The question was at which biaxial strain in the (111) plane the minimum optical phonon frequency of In2Au (antifluorite) would reach 104.49 cm⁻¹, within 1.00 cm⁻¹. Calculations with r2SCAN in the unnamed code were used to answer it. No settings other than 0, +1, +2 and +3 % could be used for the runs.

At 0 %, the first calculation yielded 114.41 cm⁻¹.

The first run used the extreme setting at one end of the available range, and its value was already too high. Only settings on one side of it could therefore bring the value down, and the next run used +1 %, which gave 112.03 cm⁻¹.

The value had moved the right way but not far enough. The next run was made further along, at +2 %, and gave 107.53 cm⁻¹.

A straight line through the last two runs reached the target at about +2.7 %. The nearest available setting was +3 %, which gave 101.02 cm⁻¹.

No setting met the tolerance. The target of 104.49 cm⁻¹ fell between the results for the adjacent settings +2 % and +3 %, of which +2 % came closer with 107.53 cm⁻¹. Linear interpolation placed the target at about +2.5 %.